**Minimum direct gap of GaAs (zinc blende) as a function of biaxial strain in the (001) plane**

The biaxial strain in the (001) plane is sought at which the minimum direct gap of GaAs (zinc blende) comes to 0.47 eV, to within 0.01 eV. Runs use PBEsol with VASP. Calculations are available only at -3, -2, -1 and 0 %.

The search begins at -2 % with a result of 0.51 eV. The value lies above the target, and a probe at -3 % follows to find the direction. It returns 0.54 eV. The last two results, joined by a straight line, point to about -0.7 %. At -1 %, the nearest setting, the result is 0.47 eV. The result meets the target of 0.47 eV within the tolerance. The search is complete.

The table that follows lists each run described above, in order.

```
strain (%)  minimum direct gap (eV)
-2                             0.51
-3                             0.54
-1                             0.47
```